The goal is a maximum zone-centre phonon frequency without LO shift of 655.39 cm⁻¹, within 20.00 cm⁻¹, among 15 crystals of space group P-3m1. We calculate candidates one by one with PBE in SIESTA.

For each candidate, we already know the volume per atom from previous calculations. The table collects these values.

```
candidate  volume per atom (Å³)
CaZn2As2                   21.2
Zr2SN2                     14.8
Ni2Pd                      12.6
CsAu3O2                    26.8
Hf2CN                      12.3
ZnGa2Pt                    18.2
ZrTa                       20.7
TaWC2                      11.2
Mg2CdN2                    13.2
Ta2Mo                      17.4
CaMg2N2                    13.6
LiCuSi2B2                  12.7
Mg3P2                      20.0
Ti2CN                      10.0
Zr2CN                      12.7
```

For crystals of space group P-3m1, earlier results link a larger volume per atom to a lower maximum zone-centre phonon frequency without LO shift in most cases, and we pick candidates accordingly.

1. Our first calculation, for Ta2Mo, yields 195.15 cm⁻¹.
2. The value falls short, and Ti2CN (volume per atom 10.0 Å³, which is smaller) comes next, giving 723.87 cm⁻¹.
3. A straight line through the last two results puts the target at a volume per atom of about 11.0 Å³. Of the crystals left, TaWC2 comes nearest, with 11.2 Å³. It gives 658.82 cm⁻¹.

The search therefore ends with this crystal as the one we are looking for.